The question addressed here is which of 14 crystals of three elements reaches an effective electron mass of 0.63 mₑ, with a tolerance of 0.02 mₑ. It is answered by calculating the effective electron mass with PBEsol in SIESTA, candidate by candidate. The band gap of each candidate is known from earlier calculations and is listed below.

| candidate | band gap (eV) |
|---|---|
| Na3LiH4 (Pm-3m) | 3.398 |
| GaInN2 (R-3m) | 0.369 |
| Zr3Si3N8 (R-3m) | 0.909 |
| Cd4HgS5 (R3m) | 0.725 |
| TiGeO3 (cubic perovskite) | 1.969 |
| Cd6TeSe5 (R3) | 0.637 |
| SrSiAs2 (I-42d) | 0.714 |
| CsLi2Sb (Heusler) | 0.708 |
| Zr3HfO8 (Cm) | 4.344 |
| Rb4IF3 (Pm-3m) | 4.314 |
| LuAlO3 (R3c) | 5.140 |
| Al5Sb4As (Cm) | 1.061 |
| W3MoSe12 (P4) | 0.465 |
| CuBiO2 (R-3m) | 0.384 |

Among crystals of three elements, earlier results indicate that a larger band gap mostly goes with a larger effective electron mass. The choice of candidates follows this trend.

The first candidate is SrSiAs2, whose effective electron mass comes out as 0.38 mₑ. This lies below the target. With its larger band gap of 1.061 eV, Al5Sb4As is calculated next and gives 0.32 mₑ. Contrary to expectation, Al5Sb4As gives a value further from the target. The band gap is evidently not the only factor, and the search proceeds. With the value too low, TiGeO3 is chosen next for its larger band gap of 1.969 eV. The calculation returns 0.27 mₑ. The result for TiGeO3 moved away from the target, contrary to the rule of thumb, which shows that the band gap alone does not decide the outcome. The search continues. With the value too low, Na3LiH4 is chosen next for its larger band gap of 3.398 eV. The calculation returns 0.63 mₑ. This is close enough to the target of 0.63 mₑ, and the search concludes with this crystal after four runs.